### Reaching a target Debye temperature in HgS (zinc blende) by adjusting the share of Hg replaced by Cd

The question here is at which share of Hg replaced by Cd the Debye temperature of HgS (zinc blende) reaches 220 K, within 3 K. We answer it with PBEsol calculations in VASP 6.6.1. The available settings are limited to 0, 25, 50, 75 and 100 %.

Starting at 50 %, the result is 187 K. That is too low, and a single run doesn't tell us which way to go, so a second run is made at 0 %. It gives 165 K.

We went in the wrong direction, so we turn around and calculate at 75 %. The result is 201 K. That moved toward the target without reaching it. The next run is further on, at 100 %, and gives 218 K. The result falls within the tolerance, so the search is finished after four runs.